### Finding the strain along [110] under uniaxial stress that gives GaAs (zinc blende) the wanted density

In this exercise, the strain along [110] under uniaxial stress is varied until the density of GaAs (zinc blende) lies within 0.01 g/cm³ of 4.95 g/cm³. The density is calculated with GFN1-xTB in tblite 0.8.0. The settings that can be run are 0, +1.5, +3 and +4.5 %, and nothing in between.

The first run, at 0 %, gives 4.98 g/cm³.
So far the result is too high, and it is known that stretching a crystal usually lowers its density. The search therefore continues with +3 % and obtains 4.92 g/cm³.
The last two runs, joined by a straight line, point to about +1.5 %. At +1.5 %, the nearest setting available, the result is 4.95 g/cm³.
This result lies within the tolerance, and the search ends here.